IrRuSiGe (P4mm): adjusting biaxial strain in the (001) plane to reach a chosen density of states near the Fermi level

This search fixes the biaxial strain in the (001) plane for which IrRuSiGe (P4mm) reaches a density of states near the Fermi level of 0.472 states/eV per atom, give or take 0.007 states/eV per atom. Calculations: PBEsol, VASP. The setup allows runs at -1, -0.5, 0, +0.5 and +1 % and at no other settings.

We start at +0.5 % and get 0.504 states/eV per atom.
That is too high, and one run does not show which way to go. A second run at -0.5 % gives 0.438 states/eV per atom.
A straight line through the last two runs reaches the target at about +0.02 %. The nearest available setting is 0 %, and it gives 0.469 states/eV per atom.
This is within the tolerance, so the search stops here.